For ZnO (wurtzite), which pressure gives a lattice parameter c of 5.2769 Å, within 0.0050 Å? We answer this with calculations in CP2K, using PBE. Calculations can be run only at the following settings: 0, 2.5, 5 and 7.5 GPa.

At 0 GPa, the starting point, the result is 5.3135 Å.

So far the result is too high. Given that pressure usually shortens the lattice parameters, the setting on the side indicated is 2.5 GPa, and it yields 5.2796 Å. That is close enough to the target to count, and the search ends here.